### Finding a crystal with a given volume per atom among crystals that contain scandium

This page records a search among 12 crystals that contain scandium for a volume per atom of 9.6 Å³, with a tolerance of 0.7 Å³. Each candidate is calculated in turn with LDA in SIESTA 5.4.2. The following table lists the candidates together with their mean atomic mass, known beforehand.

| candidate | mean atomic mass (u) |
|---|---|
| Sc2Cd3SnO8 (Cm) | 48 |
| ScAl5N6 (P3m1) | 22 |
| ScGaGe2Te5 (P3m1) | 100 |
| Sc4AlInN6 (Cmmm) | 34 |
| ScHfCu2 (P4/mmm) | 88 |
| ScNbSi2O8 (I-4m2) | 27 |
| MgScTe2I (I-4m2) | 90 |
| ScB2 (P6/mmm) | 22 |
| Sc3BN4 (Cmc2_1) | 25 |
| YSc2InN4 (P4/mmm) | 44 |
| ScF3 (ReO3 type) | 25 |
| CuScO2 (P6_3/mmc) | 35 |

The choice is guided by earlier results for crystals that contain scandium, in which candidates with a higher mean atomic mass mostly have a larger volume per atom. For ScGaGe2Te5, the first candidate, the calculated volume per atom is 26.6 Å³. Too high, then, so we look for a lower mean atomic mass and pick Sc4AlInN6 (34 u). The result is 10.8 Å³. The last two results, taken on a straight line, reach the target at a mean atomic mass of approximately 29 u. The candidate closest to this value is ScNbSi2O8 (27 u), for which the result is 10.1 Å³. That matches the target of 9.6 Å³, and the search stops after three runs.